This section follows a search through 13 crystals of four elements for an effective electron mass of 0.50 mₑ, with a tolerance of 0.02 mₑ, where each candidate was calculated in turn with PBEsol in GPAW 26.7.0.

Previous calculations supply the band gap for all candidates, listed in the table that follows.

| candidate | band gap (eV) |
|---|---|
| LaTaGe2O8 (I-4m2) | 2.888 |
| Al3InSb3As (R3m) | 0.536 |
| Na6BiSbO8 (P2) | 1.402 |
| CsRbMg2F6 (P4/mmm) | 7.006 |
| Sr3HfTi2O9 (P-3m1) | 2.243 |
| Cd4TeSeS2 (I-42m) | 0.592 |
| KYSO (P2/m) | 2.121 |
| Al2GaSbAs2 (I-4m2) | 0.915 |
| ScCdPS (R3m) | 1.751 |
| Cs2NaGaCl6 (P4/mmm) | 0.773 |
| MgZn3Si4O12 (C2) | 3.713 |
| TaV2SbO10 (P4) | 1.547 |
| Ga2AgAuS4 (I-4) | 0.311 |

Since earlier results for crystals of four elements mostly pair a larger band gap with a larger effective electron mass, candidates were chosen with this in mind.

Sr3HfTi2O9 is taken first, and its effective electron mass comes to 0.59 mₑ.

Being too high, the result leads to ScCdPS, a candidate with a smaller band gap of 1.751 eV. Its calculation gives 0.25 mₑ.

Drawing a straight line through the last two points gives a band gap of roughly 2.113 eV for the target, and the nearest remaining candidate, KYSO (2.121 eV), yields 0.49 mₑ.

The value is close enough to 0.50 mₑ to identify this crystal as the one sought, after three runs.